Searching crystals that contain selenium for a target formation energy

The task is to find, among 11 crystals that contain selenium, a crystal whose formation energy lies within 0.030 eV/atom of -0.492 eV/atom. Candidates are calculated one after the other with PET-MAD-S 1.6+D3(BJ) in UPET.

Earlier calculations provide the volume per atom for every candidate, as listed in the table.

| candidate | volume per atom (Å³) |
|---|---|
| WSeS (P6_3mc) | 19.240 |
| Ga4TeSeS2 (P3m1) | 24.162 |
| W2MoSeS5 (Cm) | 18.278 |
| Sb4Te5Se (Cm) | 32.889 |
| ZnSnPbSe4 (I-4) | 30.650 |
| Al2Se2BrCl (Pmm2) | 22.522 |
| ZrSnSe3S (Cm) | 25.413 |
| Sb2SeSI2 (P2_1/m) | 31.005 |
| Mg3SeS2 (R3) | 23.483 |
| AlCuSe2 (I-42d) | 21.250 |
| BeCdSeS (R3m) | 20.698 |

Among crystals that contain selenium, a larger volume per atom has mostly gone with a higher formation energy in earlier results, and the search uses this as a guide.

The search starts with Mg3SeS2, which gives a formation energy of -1.637 eV/atom. This is below the target, and Sb4Te5Se is chosen next for its larger volume per atom of 32.889 Å³. It yields -0.133 eV/atom. The last two results, joined by a straight line, point to a volume per atom of about 30.644 Å³. Running ZnSnPbSe4 (30.650 Å³), the nearest remaining, gives -0.481 eV/atom. The search ends here, as this crystal is the one that was looked for.